The question is at which strain along [001] under uniaxial stress the volume per atom of Al3Sb2As (Cmcm) reaches 21.570 Å³, within 0.020 Å³. I answered it with PET-MAD-S 1.6 calculations in UPET. We can only run at -2.4, -1.2, 0, +1.2 and +2.4 %, which means the closest match among those is the best we can report.

The first setting tried is 0 %, which gives 21.705 Å³. The value so far is too high. Since stretching a crystal usually gives it more volume, the next setting to try is -1.2 %, which gave 21.607 Å³.

Right direction, not enough distance. Going further to -2.4 % gives 21.512 Å³. The target of 21.570 Å³ falls between the results for -2.4 % and -1.2 %, two neighbouring settings, yet neither one is close enough. -1.2 % comes nearest at 21.607 Å³. Interpolating linearly between them puts the target at roughly -1.7 %.

Here is the complete set of runs in the order they were made:

\begin{tabular}{lr}
\hline
strain (\%) & volume per atom (Å³) \\
\hline
0 & 21.705 \\
-1.2 & 21.607 \\
-2.4 & 21.512 \\
\hline
\end{tabular}